Adjustment of biaxial strain in the (001) plane to obtain a prescribed in-plane stress for Al4GaIn2P7 (Imm2)

This section describes a search for the biaxial strain in the (001) plane that brings the in-plane stress of Al4GaIn2P7 (Imm2) to −1.143 GPa, with a tolerance of 0.100 GPa. All runs use PBE in VASP. Calculations can be performed only at -1, -0.5, +0.5 and +1 %.

The first run is made at +1 % and gives 1.109 GPa.

The value obtained so far is too high. Since more stretching needs more tensile stress, the next run is made with −0.5 %, which gives −0.581 GPa.

A straight line through the last two runs reaches the target at about −1.00 %. The nearest available setting, −1 %, is used next and gives −1.180 GPa.

The search therefore ends, the target of −1.143 GPa having been reached within the tolerance after three runs.